**Identifying a crystal with the required minimum direct gap from among crystals that contain germanium**

We require a crystal, from 14 crystals that contain germanium, whose minimum direct gap is 2.839 eV (tolerance 0.200 eV). Each candidate is calculated in turn with GPAW at the r2SCAN level.

Previous calculations provide the volume per atom for each candidate, as follows.

```
candidate	volume per atom (Å³)
Si6Ge5C (Cm)	19.135
Ge2Sb2Te3S2 (Cm)	29.902
ZnCdGe2O6 (R3)	10.623
LiAlGe (half-Heusler)	17.884
CaMgGe (half-Heusler)	25.842
Fe2Ge3 (P-4c2)	13.409
Si3Ge5 (P-43m)	21.786
GeO2 (I-42d)	15.902
Si3GeO8 (C2/m)	8.224
Ru4Si3Ge (R3)	13.408
SiGe2 (I-4m2)	21.924
MgCu2GeTe4 (I-4)	28.401
SiGe (Pmna)	21.471
ZnGeO3 (R-3)	9.877
```

The selection draws on earlier results for crystals that contain germanium, in which a larger volume per atom has mostly been accompanied by a smaller minimum direct gap.

The first candidate is CaMgGe, with a minimum direct gap of 1.486 eV. This is below the target, so a crystal with a smaller volume per atom was chosen next: SiGe, whose volume per atom is 21.471 Å³. It gives 0.799 eV. The result for SiGe does not follow the trend with volume per atom, so the volume per atom is clearly not all that counts. Next comes Ru4Si3Ge, chosen for its smaller volume per atom of 13.408 Å³ because the last result was too low, and it yields 0.355 eV. The result for Ru4Si3Ge moved away from the target, contrary to the rule of thumb, so the volume per atom is not the only factor at work. Next comes Si3GeO8, chosen for its smaller volume per atom of 8.224 Å³ because the last result was too low, and it yields 4.827 eV. The last two results, joined by a straight line, point to a volume per atom of about 10.529 Å³. ZnCdGe2O6, with 10.623 Å³, is the closest remaining candidate and gives 2.776 eV. That identifies the crystal sought. The search is complete after five runs.